I want to find the strain along [0001] under uniaxial stress at which Co3Rh (P-6m2) has a mean nearest-neighbour distance of 2.5012 Å, within 0.0020 Å. For this, I run PET-OMat-S calculations in UPET. My calculations are restricted to the settings 0, +1.2, +2.4 and +3.6 %, so I cannot evaluate any value in between.

I begin with a run at 0 % and obtain 2.4899 Å. So far the value is too low. It is known that stretching a crystal usually moves its atoms apart. I therefore choose +1.2 % as the next setting and obtain 2.5015 Å. That meets the target of 2.5012 Å within the tolerance, and the search ends after two runs. Interpolating between the runs, I would expect exactly 2.5012 Å at about +1.17 %.